## Finding the pressure that gives Sr2ZrTiO6 (P4/mmm) a target lattice parameter c

Using PET-OMat-S in UPET, we looked for the pressure at which the lattice parameter c of Sr2ZrTiO6 (P4/mmm) equals 3.974 Å to within 0.005 Å. Only the settings 0, 5, 10 and 15 GPa are available for runs, so the search is limited to these.

The first run, at 10 GPa, gives 4.009 Å. Our current value is too high. Physics points the way here: pressure usually shortens the lattice parameters. Following that, we moved to 15 GPa and obtained 3.977 Å. The result is within the tolerance, which completes the search after two runs.